Using HSE06 in the unnamed code, we search for the biaxial strain in the (001) plane that gives CdSiP2 (I-42d) a volume per atom of 20.979 Å³, within 0.030 Å³. The choice is limited to -1.5, -0.75, 0, +0.75 and +1.5 %, because runs were possible only at these settings.

A first run at 0 % results in 21.244 Å³. Up to this point the value was too high. It is known that stretching a crystal usually gives it more volume, so the search moved to -0.75 % and obtained 21.112 Å³. A straight line through the last two runs reaches the target at about -1.51 %. The nearest available setting is -1.5 %, which gives 20.974 Å³. This meets the target within the tolerance, which ended the search.

The following table gives every run from this section in the order of calculation.

| strain (%) | volume per atom (Å³) |
|---|---|
| 0 | 21.244 |
| -0.75 | 21.112 |
| -1.5 | 20.974 |